# Volume per atom across crystals of space group P-6m2: locating a wanted value

Our target is a volume per atom of 17.94 Å³, with a tolerance of 0.20 Å³, somewhere among 8 crystals of space group P-6m2. We calculate the candidates one by one with PBE in VASP 6.6.1. Each candidate's mean atomic mass is known in advance. The values are:

| candidate | mean atomic mass (u) |
|---|---|
| CoNiPd | 74.7 |
| MgMn6AlGa2As3 | 57.3 |
| AlInCo2Cu2 | 64.5 |
| Sc2CdPbO6 | 50.6 |
| BaSr3Mn4O12 | 40.6 |
| TiMoGe2 | 72.3 |
| InAg4Ge | 103.2 |
| AlGaAg2O4 | 47.1 |

The search is guided by a trend seen in earlier results for crystals of space group P-6m2. Those with a higher mean atomic mass mostly also have a larger volume per atom.

1. The first candidate is AlGaAg2O4, and its volume per atom comes out as 11.93 Å³.
2. Too low, so we choose a higher mean atomic mass. The next candidate is InAg4Ge (103.2 u), which gives 19.22 Å³.
3. The result is above the target. We move to a crystal with a lower mean atomic mass, CoNiPd at 74.7 u, and obtain 12.66 Å³.

For a target of 17.94 Å³, the results so far and the search rule place the required mean atomic mass between 74.7 u and 103.2 u. None of the candidates not yet tried has a mean atomic mass in that window, so the search ends without a match after three runs. The best result was 19.22 Å³, found for InAg4Ge.